The mean nearest-neighbour distance of crystals that contain indium and the choice of a candidate

Which of 11 crystals that contain indium has a mean nearest-neighbour distance of 2.0931 Å, within 0.0300 Å? The mean nearest-neighbour distance is calculated with LDA in VASP, one candidate at a time.

The table below gives the known mean atomic mass of every candidate.

| candidate | structure | mean atomic mass (u) |
|---|---|---|
| InCuSeS | I2_12_12_1 | 72.35 |
| YInPt | P-62m | 132.94 |
| ScInN2 | Pna2_1 | 46.95 |
| ScInSe3 | P6_3/mmc | 79.34 |
| LiIn2Ru | Heusler | 84.41 |
| AlIn6N7 | I-4m2 | 58.14 |
| InCuSn2 | P4/mmm | 103.95 |
| TiInN2 | P4/mmm | 47.68 |
| LuGaIn2O6 | R3 | 57.03 |
| ScInBN3 | C2/m | 35.43 |
| AlIn3O6 | R32 | 46.74 |

Earlier results for crystals that contain indium show that those with a higher mean atomic mass mostly have a larger mean nearest-neighbour distance. This guides the choice of candidates. Starting with ScInBN3, the result is 1.8105 Å. This is too low, so a crystal with a higher mean atomic mass is taken next: LuGaIn2O6, whose mean atomic mass is 57.03 u. It gives 2.0360 Å. Drawing a straight line through the two latest results gives a mean atomic mass of about 62.50 u. AlIn6N7, with 58.14 u, is closest among those left and yields 2.0912 Å. This matches the target of 2.0931 Å within the tolerance, so the search is complete.